Which of 15 crystals of space group P4mm has an elastic constant C33 of 279.63 GPa, within 20.00 GPa? Each candidate is calculated in turn. The calculations use PET-OMat-S in UPET.

The table below shows the mean nearest-neighbour distance for each candidate. These values come from earlier calculations.

| candidate | mean nearest-neighbour distance (Å) |
|---|---|
| GaCoAgAu | 2.6068 |
| Co3Ni4Cu | 2.4625 |
| NaLiCu2Se2 | 2.6361 |
| Al7Co2Cu3Ru2 | 2.5344 |
| IrRuSiGe | 2.5543 |
| Ti3Ta3C4N2 | 2.1680 |
| MnFe2Co5Pt2 | 2.4712 |
| Cs2KLiCl4 | 2.8813 |
| Al3CoNiIr | 2.5105 |
| NbCrW2AsP | 2.5727 |
| Zn2SnAsP | 2.5933 |
| IrRuGePb | 2.7050 |
| TiZn2Ni2Au | 2.5722 |
| PtIrSiGe | 2.4872 |
| Ru4GeP | 2.3361 |

Earlier results cover crystals of space group P4mm. In them, a lower elastic constant C33 usually accompanies a larger mean nearest-neighbour distance. That trend guides which candidate comes next.

TiZn2Ni2Au is calculated first. Its elastic constant C33 is 155.28 GPa. The value falls short. A smaller mean nearest-neighbour distance should help. Co3Ni4Cu has 2.4625 Å and gives 249.98 GPa. The result is below the target. So a crystal with a smaller mean nearest-neighbour distance comes next: Ru4GeP, at 2.3361 Å. It yields 491.42 GPa. In total, three runs were made. None produced the wanted crystal. Judging by the results and the guiding rule, the mean nearest-neighbour distance sought lies between 2.3361 Å and 2.4625 Å. No remaining candidate has a mean nearest-neighbour distance in that span. The closest value, 249.98 GPa, belongs to Co3Ni4Cu.